Among 15 films that contain selenium, we search for one with an ionisation energy of 7.16 eV within 0.08 eV, calculating each candidate separately with HSE06@PBE in GPAW. Before these calculations, the structures were relaxed with a different method, PBE.

Earlier calculations give the following values of band gap for the candidates.

| candidate | crystal structure | film | band gap (eV) |
|---|---|---|---|
| Cd2HgSeS2(11-20) | P3m1 | 8.6 Å | 2.0 |
| Cd4Te3Se(010) | Cm | 6.9 Å | 2.3 |
| In2Se3(110) | Imm2 | 3.9 Å | 2.5 |
| MgCdSeS(11-20) | P3m1 | 4.2 Å | 3.6 |
| Cd3SeS2(11-20) | P3m1 | 8.5 Å | 2.3 |
| Y2Si2SeO6(110) | – | 11 Å, Se at the surface | 5.0 |
| ZnCd2SeS2(010) | Imm2 | 8.3 Å | 2.3 |
| BaSe(110) | rock salt | 4.7 Å | 3.2 |
| LiSbSe2(010) | Cm | 8.6 Å | 0.8 |
| Mg3Se2S(11-20) | P3m1 | 8.3 Å | 3.8 |
| Ge2SnTeSe2(11-20) | P3m1 | 4.2 Å | 1.5 |
| MgCdSe2(11-20) | P3m1 | 8.6 Å | 2.9 |
| PbSe(001) | rock salt | 18.6 Å | 1.2 |
| ZnCdSeS(11-20) | R3m | 4.1 Å | 3.2 |
| Te5Se(100) | P2 | 17.4 Å | 0.8 |

The next candidate was chosen using a trend from earlier results for films that contain selenium: a larger band gap mostly goes with a higher ionisation energy.

1. Starting with PbSe(001), the calculated ionisation energy is 4.78 eV.
2. The result is below the target, so we choose a crystal with a larger band gap, namely Y2Si2SeO6(110) (5.0 eV). It gives 7.21 eV.

The result matches the target of 7.16 eV within the tolerance, so this crystal is the one sought.